Ta3Nb5N8 (P3m1): adjusting the biaxial strain in the (0001) plane to reach a given volume per atom

We want to know the biaxial strain in the (0001) plane for which the volume per atom of Ta3Nb5N8 (P3m1) comes to 10.36 Å³ within 0.05 Å³. Calculations with PBEsol, carried out in VASP, will tell us. Keep in mind that runs are available only at -3, -1.5, 0, +1.5 and +3 %, so the answer has to be one of these values.

Our first run is at +1.5 %, and it comes out at 10.91 Å³. Since the value is too high and stretching a crystal usually gives it more volume, there is no need to test settings on the other side. The next run, at 0 %, produces 10.65 Å³. A linear estimate from the last two runs puts the target at roughly -1.7 %. The nearest setting available is -1.5 %, which gives 10.39 Å³. This result is within the tolerance, which completes the search.